Choice of biaxial strain in the (001) plane to reach a specified density for Ca3PbF8 (Pm-3m)

Using the unnamed code with PBEsol, a series of runs is made to locate the biaxial strain in the (001) plane at which the density of Ca3PbF8 (Pm-3m) matches 4.56 g/cm³ to within 0.01 g/cm³. Calculations can be run only at the following settings: -0.8, 0, +0.8 and +1.6 %.

Run one is made at 0 % and gives 4.66 g/cm³. It is known that stretching a crystal usually lowers its density. With the present value too high, the search therefore moves to +1.6 %, which returns 4.56 g/cm³. This falls within tolerance, so the search is complete after two runs.